At which number of layers does the minimum direct gap of BN (R3m) come to 4.682 eV, within 0.030 eV? This is answered with TPSS in VASP 6.6.1. The structures used here come from an earlier relaxation with rev-vdW-DF2. The calculations cover only the settings 1, 2, 3 and 5 layers.

At 1 layer, the first run gives 4.828 eV. Too high a result at the end of the range leaves only one direction open. The first run gave such a result. The next run therefore uses 3 layers. It yields 4.525 eV. The runs at 1 layer and 3 layers lie on either side of the target. The next one is at 2 layers, between them. The result is 4.662 eV. This is within the tolerance. The search ends here.